# Search for the thickness of a film with (11-20) faces that gives KCaCO3F (P-6m2) a target ionisation energy

At which thickness of a film with (11-20) faces does KCaCO3F (P-6m2) have an ionisation energy of 5.682 eV? A deviation of up to 0.003 eV is accepted. The search uses PBE calculations run in VASP. Runs are possible only at the following settings: 5.2, 7.7, 10.3 and 12.9 Å.

Run 1: 7.7 Å. Result: 5.674 eV.

This value is too low. One run does not show which way to go. A second run is therefore made at 12.9 Å. It gives 5.722 eV.

The target is bracketed by 7.7 Å and 12.9 Å. A run at 10.3 Å follows. It gives 5.681 eV.

This lies within the tolerance. The search ends after three runs.